For GaP (zinc blende), the task is to tune the share of P replaced by N until the density is 4.269 g/cm³ to within 0.100 g/cm³. The calculations were done with LDA in CP2K. For reference, the setup only allows runs at 0, 25, 50, 75 and 100 %.

The first setting tried is 75 %, which gives 5.561 g/cm³. The value is above the target, but a single run doesn't show the direction. A second run at 50 % gives 5.061 g/cm³.

A straight-line fit to the last two runs points to about 10 %. The nearest setting is 0 %, with a result of 4.241 g/cm³. This one is inside the tolerance, which ends the search.